How the share of S replaced by Se was adjusted to set the lattice parameter b of ZrSnS4 (single layer)

The task was to find the share of S replaced by Se that brought the lattice parameter b of ZrSnS4 (single layer) to 6.407 Å, within 0.009 Å. Each run was a PBEsol calculation done in VASP. We restricted ourselves to 0, 12.5, 62.5, 75 and 100 %, because no calculations could be carried out at any other setting.

As a starting point we chose 62.5 %. The result was 6.560 Å. The value was above the target, but a single run did not show the direction to move in. We tried 75 % next and got 6.583 Å.

The value moved in the wrong direction, so the next run was on the other side, at 12.5 %. It gave 6.426 Å. We drew a straight line through the last two results. It crossed the target at about 5 %, so we ran the nearest available setting, 0 %, and got 6.379 Å. No available setting gave a value within the tolerance. The target of 6.407 Å was between the results for 0 % and 12.5 %, and since these two were neighbours, there was nothing left to test between them. We recorded 12.5 % as the closest, with 6.426 Å, and noted that a straight line between the two results crossed the target at about 7 %.